**Biaxial strain in the (0001) plane required for a target volume per atom in TiNbAlC (P-3m1)**

A target volume per atom of 14.346 Å³, with a tolerance of 0.020 Å³, is set for TiNbAlC (P-3m1). The required biaxial strain in the (0001) plane is located by calculations with PET-MAD-S 1.6 in UPET. No settings other than -0.75, 0, +0.75 and +1.5 % can be used for runs.

A value of 14.227 Å³ results from the initial run at 0 %. The value obtained so far is too low. Since stretching a crystal usually gives it more volume, +0.75 % was run next, and 14.352 Å³ was obtained. The result is close enough to 14.346 Å³, so the search is ended. In total, two runs were made.